Using LDA in VASP, we look for the strain along [001] under uniaxial stress that brings the transverse strain of ZnSnO3 (C2/m) to −0.692 %, within 0.100 %. Keep in mind that the settings are fixed in advance. Only -3, -1.5, +1.5 and +3 % can be used.

As a starting point, we take +3 %. The result is −0.939 %. At this point the value is too low. It is known that a crystal that is stretched in one direction usually shrinks across it, so the search moves to −1.5 %. The result there is 0.451 %. The last two runs define a straight line, which crosses the target at about +2.2 %. At +1.5 %, the nearest available setting, the result is −0.458 %. Since +1.5 % and +3 % are neighbours and their results bracket −0.692 % without either being close enough, no setting satisfies the tolerance. We report +1.5 % as the closest, with −0.458 %, and note that linear interpolation gives about +2.2 % for the target.